Which of 14 crystals that contain sodium has a bulk modulus of 44.16 GPa, within 5.00 GPa? Candidates are calculated one after another with MACE-MPA-0, run in MACE.

Earlier calculations give the following values of formation energy for the candidates.

| candidate | structure | formation energy (eV/atom) |
|---|---|---|
| Na2MgSiO4 | C222_1 | -2.593 |
| NaGaCd2 | F-43m | -0.052 |
| NaTa2BiO6 | Fm-3m | -2.332 |
| NaLi3Nb2Sb2O12 | R3 | -2.192 |
| NaMn2InTe4 | I-42m | -0.391 |
| Na3AgGe2S6 | P1 | -0.683 |
| NaBiS2 | Cccm | -0.748 |
| NaLiNbO2 | P3m1 | -1.748 |
| Na6CuAuO4 | Cmmm | -1.208 |
| NaLiSc2Hf4O12 | Pm | -3.410 |
| Na2NbSbO6 | R-3 | -2.150 |
| NaLa3Au2O6 | C2/m | -2.498 |
| Na2BiSbO4 | C2 | -1.586 |
| NaLiLa2Sn4O12 | Pm | -2.281 |

Previous results for crystals that contain sodium indicate that a higher formation energy mostly comes with a lower bulk modulus. Candidates were chosen with this in mind. The search starts with NaTa2BiO6, for which a bulk modulus of 192.15 GPa is obtained. Too high. Next comes NaGaCd2, whose formation energy is higher (-0.052 eV/atom). Result: 29.44 GPa. The last two results, joined by a straight line, point to a formation energy of about -0.258 eV/atom. Nearest among those left is NaMn2InTe4 (-0.391 eV/atom), which gives 31.39 GPa. Below target, so the next candidate has a lower formation energy: Na3AgGe2S6 at -0.683 eV/atom, giving 30.44 GPa. Against the rule of thumb, Na3AgGe2S6 moved the result away from the target. Clearly the formation energy is not the only factor, and the search goes on. To bring the result up, NaBiS2 is calculated next, with a lower formation energy of -0.748 eV/atom. It gives 41.89 GPa. This crystal is the one sought, and the search ends.